# Determining the pressure needed for a given mean nearest-neighbour distance of NbBiO4 (I-4m2)

This section shows how the pressure needed for a mean nearest-neighbour distance of 2.0376 Å in NbBiO4 (I-4m2) can be found by calculation. We accept a deviation of 0.0030 Å and use r2SCAN in VASP 6.6.1. Only the settings 0, 5, 10, 15 and 20 GPa are available for the calculations.

The first run, at 10 GPa, gives 2.0213 Å. Our result is too low, and we use what is known to decide the next step. As pressure usually brings the atoms closer together, the appropriate setting is 0 GPa. With it we obtain 2.0527 Å. Assuming a straight line through the two most recent points, we expect the target at about 4.8 GPa. The run at 5 GPa, the nearest available setting, gives 2.0359 Å. With this result the target is met within the tolerance. In total the search required three runs.

To close this part, the runs are shown once more in a single table, in the order in which they were done.

```
pressure (GPa)	mean nearest-neighbour distance (Å)
10	2.0213
0	2.0527
5	2.0359
```